# Picking one of the crystals of three elements by its transverse speed of sound

The goal is a transverse speed of sound of 1.52 km/s, within 0.04 km/s, among 10 crystals of three elements. The candidates are calculated one by one with Stillinger-Weber in LAMMPS.

We start from the mean nearest-neighbour distance of each candidate, which earlier calculations provide, as shown in the following table.

| candidate | mean nearest-neighbour distance (Å) |
|---|---|
| Cd6Se5S (P31m) | 2.583 |
| Cd5SeS4 (Cm) | 2.534 |
| CdHgS2 (Cm) | 2.530 |
| Zn3HgTe4 (P-43m) | 2.666 |
| HgCdSe2 (P-4m2) | 2.624 |
| Cd4HgTe5 (Imm2) | 2.802 |
| Cd2SeS (P3m1) | 2.550 |
| Hg4Se3S (P-43m) | 2.581 |
| ZnCd4Se5 (Cm) | 2.555 |
| ZnHg3Te4 (Cm) | 2.720 |

Since earlier results for crystals of three elements show that those with a larger mean nearest-neighbour distance mostly have a lower transverse speed of sound, we let the mean nearest-neighbour distance guide which candidate comes next.

The first candidate is HgCdSe2, and its transverse speed of sound comes out as 1.87 km/s.

Because the result is too high, we choose Zn3HgTe4 next, whose mean nearest-neighbour distance of 2.666 Å is larger. Its value is 1.76 km/s.

That is too high, so a crystal with a larger mean nearest-neighbour distance is next: ZnHg3Te4, whose mean nearest-neighbour distance is 2.720 Å. It gives 1.45 km/s.

The search is closed without a match. In the course of three runs, the computed results and the search rule together indicated that the crystal we want should have a mean nearest-neighbour distance between 2.666 Å and 2.720 Å, yet none of the candidates still left to try has a mean nearest-neighbour distance in that span. The closest we came was with ZnHg3Te4, at 1.45 km/s.